Finding the strain along [0001] under uniaxial stress that gives Al4C3 (R-3m) a desired uniaxial stress

Here the question is at which strain along [0001] under uniaxial stress the uniaxial stress of Al4C3 (R-3m) comes to 3.6 GPa (within 0.7 GPa). Calculations with PBE in VASP 6.6.1 provide the answer. Runs are available at -2, -1, +1 and +2 % and at no other settings.

A first run at -2 % returns -7.3 GPa. The value so far is too low. Since more stretching needs more tensile stress, the next run moved to +1 %, which gave 3.3 GPa. This is close enough to 3.6 GPa to satisfy the tolerance, and the search stops at this point.